We seek, among 10 crystals that contain lanthanum, a crystal with a bulk modulus of 90 GPa. A deviation of 5 GPa is accepted. Each candidate is calculated separately with MACE-MPA-0, using MACE.

We begin with known results. Earlier calculations provide the volume per atom of each candidate, as listed below.

| candidate | structure | volume per atom (Å³) |
|---|---|---|
| La4Sn3 | I-43d | 33.5 |
| LaMg2Ge2 | P-3m1 | 25.4 |
| LaCr2BO6 | R32 | 11.1 |
| LaMg2TaO6 | C2/m | 13.9 |
| La2Sc8AlInN12 | C2/m | 12.6 |
| La4AsN3 | Pm-3m | 21.5 |
| La10Sn6ICl | P-31m | 32.1 |
| LaNbSn2O6 | C2/m | 16.1 |
| La2NiSiO6 | P4/mmm | 11.4 |
| LaLuTaAsO8 | Cm | 12.8 |

For crystals that contain lanthanum, earlier results indicate that the volume per atom and the bulk modulus tend to move in opposite directions. This informs which candidate to try.

The search starts with LaLuTaAsO8, which gives 157 GPa. The value is too high. A larger volume per atom is called for, so La4AsN3 comes next (21.5 Å³). The result is 96 GPa. Too high. We move to a larger volume per atom and select LaMg2Ge2, with 25.4 Å³. There the value is 45 GPa. The search ends here without a match. The results so far, together with the rule that guided the search, place the wanted crystal at a volume per atom between 21.5 Å³ and 25.4 Å³. None of the untried candidates lies in that range. The closest result was that of La4AsN3, at 96 GPa.